The aim of this part was to find the strain along [1-100] under uniaxial stress at which the volume per atom of MgZnO2 (P-6m2) reached 11.13 Å³, within 0.01 Å³. To answer this, calculations were run with PBEsol in Quantum ESPRESSO 7.5. For this question, the available settings were -2, -1, 0, +1 and +2 %, and each run used one of these values.

The search began at 0 %, with a result of 11.17 Å³.

At this point the value was too high. From physics, stretching a crystal usually gives it more volume. Following this, -1 % was run next and gave 11.15 Å³.

A linear estimate based on the last two runs gave about -2.0 %. The run at the nearest available setting, -2 %, gave 11.12 Å³.

This result was close enough to the target of 11.13 Å³, and the search was stopped after three runs.